Sought is the crystal among 10 crystals that contain aluminium with a band gap of 4.09 eV, within 0.20 eV. The band gap is calculated one candidate at a time with PBE in VASP. Relaxation of the crystal structures had been carried out with PBEsol in advance. Known values of the mean atomic mass for all candidates are as follows.

| candidate | structure | mean atomic mass (u) |
|---|---|---|
| Y6AlInN8 | C2/m | 49.21 |
| Al2O3 | Ia-3 | 20.39 |
| Al2CO | P-6m2 | 20.49 |
| AlGa3In2N6 | P1 | 45.82 |
| Nb6AlSiC4 | P-6m2 | 55.05 |
| TiAl2PbO6 | I-42m | 40.50 |
| TaNbAl6 | C2 | 54.47 |
| AlBN2 | P3m1 | 16.45 |
| AlAu2 | I4/mmm | 140.31 |
| ZnAl4Ag2Pd | Amm2 | 61.93 |

In choosing among the candidates, use is made of the observation that, for crystals that contain aluminium, a higher mean atomic mass mostly goes with a smaller band gap. TaNbAl6 is calculated first, giving 0.00 eV. This is too low, so a crystal with a lower mean atomic mass is taken next: AlBN2, with 16.45 u. It gives 4.18 eV. This matches 4.09 eV within the tolerance, so the search is concluded with this crystal.